Setting the band gap of InP (zinc blende) by pressure

At what pressure does the band gap of InP (zinc blende) reach 1.30 eV, within 0.03 eV? We answer this with SCAN calculations in VASP. Calculations can only be run at the following settings: 0, 2, 4 and 8 GPa.

We started at 0 GPa, which gives 0.99 eV. Starting from an extreme setting gave a value below the target. That leaves only the settings on one side, and 2 GPa comes next, at 1.15 eV. The last two points, joined by a straight line, meet the target at about 3.9 GPa. We used 4 GPa, the nearest setting, which gives 1.29 eV. That falls within the tolerance, which ends the search after three runs.

The full sequence of runs is set out below in the order in which they were made.

| pressure (GPa) | band gap (eV) |
|---|---|
| 0 | 0.99 |
| 2 | 1.15 |
| 4 | 1.29 |